Here the strain along [001] under uniaxial stress serves as the setting to be tuned. The goal is a volume per atom of 12.086 Å³ for BaSrTi2O6 (P4/mmm), within 0.009 Å³, as calculated with PET-OMAD-S in UPET 0.3.1. The available runs cover the settings -1.5, -0.75, 0, +0.75 and +1.5 %. No other setting can be run.

The first run, at 0 %, gives 12.162 Å³. It is known that stretching a crystal usually gives it more volume. With the current value too high, this fixes the side on which the next setting lies. The run at -0.75 % gave 12.115 Å³. Following a straight line through the two latest results, the target should lie near -1.21 %. The run is made at -1.5 % and yields 12.069 Å³. Between the neighbouring settings -1.5 % and -0.75 %, the result passes the target of 12.086 Å³. Neither of the two results is close enough to count. The closest is the one for -1.5 %, at 12.069 Å³. The target would be reached at about -1.22 % if the result varied linearly between them.

The table that follows records each run in the sequence in which it was performed.

| strain (%) | volume per atom (Å³) |
|---|---|
| 0 | 12.162 |
| -0.75 | 12.115 |
| -1.5 | 12.069 |